I look among 12 crystals that contain arsenic for one with an elastic constant C11 of 79 GPa, within 6 GPa. Each candidate is calculated separately with PBE in VASP.

Here is the mean nearest-neighbour distance of each candidate, as known from previous calculations.

| candidate | structure | mean nearest-neighbour distance (Å) |
|---|---|---|
| Li3As | P6_3/mmc | 2.55 |
| InAs | Pa-3 | 2.65 |
| Ca4BiAsO | I4mm | 2.64 |
| Ga4SbAsP2 | R3m | 2.44 |
| Al2AsP | P3m1 | 2.41 |
| WSiAs | P4/nmm | 2.58 |
| Al2InAsP2 | P3m1 | 2.45 |
| Al4GaAs4P | R3m | 2.45 |
| Al3AsP2 | I-4m2 | 2.41 |
| AlIn2As3 | P3m1 | 2.57 |
| In4As3P | I-42m | 2.63 |
| Zr2Co2SbAs | R3m | 2.53 |

Among crystals that contain arsenic, earlier results show that a larger mean nearest-neighbour distance mostly comes with a lower elastic constant C11. So I use the mean nearest-neighbour distance to decide which candidate to try.

1. Starting with WSiAs, I find 227 GPa.
2. Since the value is too high, I move to InAs, whose mean nearest-neighbour distance is larger at 2.65 Å. The result is 80 GPa.

It matches the target of 79 GPa within the tolerance, so this is the crystal I was looking for.